The aim is to find which of 9 crystals of space group Cm has a density of 4.9 g/cm³, to within 0.1 g/cm³. The density is calculated for one candidate at a time with PBE in VASP 6.6.1.

Known values of mean atomic mass for the candidates are as follows.

| candidate | mean atomic mass (u) |
|---|---|
| Sb | 121.8 |
| Zn4SeO3 | 48.6 |
| B4As3N | 35.3 |
| Al5InAs6 | 58.3 |
| Al2BN3 | 17.8 |
| Si3Bi2TeSe2 | 98.5 |
| Al2BP3 | 26.3 |
| Al2BAs3 | 48.3 |
| AlIn2B2As | 58.9 |

The choice is guided by earlier results for crystals of space group Cm: in these, the density is mostly higher where the mean atomic mass is higher. Starting with Al2BN3, the result is 3.0 g/cm³. Too low, so AlIn2B2As is chosen next for its higher mean atomic mass of 58.9 u. Its result is 4.9 g/cm³. This crystal is therefore the one that was looked for, and no further candidates need checking.